The task is to find, among 10 crystals that contain sulfur, a crystal with a minimum direct gap of 1.8 eV, to within 0.1 eV. Each candidate is calculated separately with LDA in SIESTA. These results rest on structures relaxed with PBEsol, which is another method than the one used here. Each candidate comes with a known mean atomic mass, as listed here.

| candidate | mean atomic mass (u) |
|---|---|
| BiS2 (C2/m) | 91 |
| Hf2Pb3S7 (I4/mmm) | 100 |
| Zr2Pb3S7 (I4/mmm) | 86 |
| Al2CdS4 (I-4) | 42 |
| LiNbS3 (R-3) | 39 |
| Pb2TeS (R-3m) | 144 |
| Na2PS3 (C2/m) | 29 |
| Pb2SeS (R-3m) | 131 |
| HfSnS4 (I-4) | 71 |
| TiSO (P2_13) | 32 |

We can make use of earlier results for crystals that contain sulfur. In those, the mean atomic mass and the minimum direct gap mostly move in opposite directions, so a higher mean atomic mass points to a smaller minimum direct gap. Our first calculation is for Zr2Pb3S7. The minimum direct gap is 0.9 eV. That is too low, so next we pick a crystal with a lower mean atomic mass: Al2CdS4, at 42 u. It gives 2.9 eV. The last two results define a straight line. It reaches the target at a mean atomic mass of roughly 66 u, so we take HfSnS4, with 71 u. The result is 1.5 eV. No crystal turned up this time. Taken together, the results and the search rule point to a mean atomic mass between 42 u and 71 u. Yet every candidate still untried lies outside that interval. So the search closes here, and the best result remains that of HfSnS4, with 1.5 eV.